Calculations with PET-OMAD-S in UPET 0.3.1 were used to determine the share of O replaced by S at which the transverse speed of sound of WO3 (ReO3 type) reaches 3.21 km/s, within 0.10 km/s. No settings other than 0, 33.3, 66.7, 83.3 and 100 % were considered in the calculations.

The search is started at 83.3 %, where 2.90 km/s is obtained.

The result lies below the target. To find the direction, a second run is performed at 66.7 %, which yields 3.43 km/s. Between the neighbouring settings 66.7 % and 83.3 % the result passes through the target 3.21 km/s, but neither setting gives a value within the tolerance. A straight line through the two results meets the target at about 74 %. The closer setting is 66.7 %, with 3.43 km/s.